## Screening crystals that contain antimony for a wanted effective electron mass

Out of 13 crystals that contain antimony, we want the one with an effective electron mass of 1.113 mₑ within 0.030 mₑ. The effective electron mass comes from r2SCAN calculations in VASP, done candidate by candidate.

For each candidate, the minimum direct gap is known from earlier calculations and is given in the following table.

\begin{tabular}{lrr}
\hline
candidate & structure & minimum direct gap (eV) \\
\hline
Al3InSb3As & Cm & 0.7 \\
K2NbSbO6 & Fm-3m & 2.9 \\
Zr2SbAs3S12 & Pm & 1.4 \\
Cs2AgSbCl6 & Fm-3m & 2.7 \\
AlGa2Sb3 & Cm & 0.6 \\
TaBi2SbO8 & P2/c & 3.1 \\
SnSbPS6 & R3 & 0.8 \\
Al3InSbP3 & Pmm2 & 1.3 \\
AlGa2Sb2P & P3m1 & 0.5 \\
Al5In3Sb8 & P3m1 & 0.7 \\
AlGa6Sb7 & Imm2 & 0.6 \\
K2AgSbS4 & Fddd & 2.2 \\
Al4Sb3As & R3m & 0.8 \\
\hline
\end{tabular}

Earlier results tell us that for crystals that contain antimony, the effective electron mass is mostly larger when the minimum direct gap is larger. That guides the choice here. We start with AlGa6Sb7, which gives 0.033 mₑ. That is too low, so next we take a crystal with a larger minimum direct gap: TaBi2SbO8, whose minimum direct gap is 3.1 eV. It gives 1.132 mₑ. That meets the target of 1.113 mₑ within the tolerance, and the search stops here.